The target is an effective hole mass of 2.013 mₑ (within 0.020 mₑ) for ZnSnO3 (R3c). Calculations with PBEsol in VASP locate the required strain along [11-20] under uniaxial stress. Runs are available at -2, -1, 0, +1 and +2 % and at no intermediate values.

At -1 %, the initial calculation yields 2.067 mₑ. The value exceeds the target. Since a single run gives no direction, we try +1 % next, obtaining 2.342 mₑ. The wrong direction was taken last time. A run at -2 % returns 2.000 mₑ. The search ends at -2 % with 2.000 mₑ, after three runs.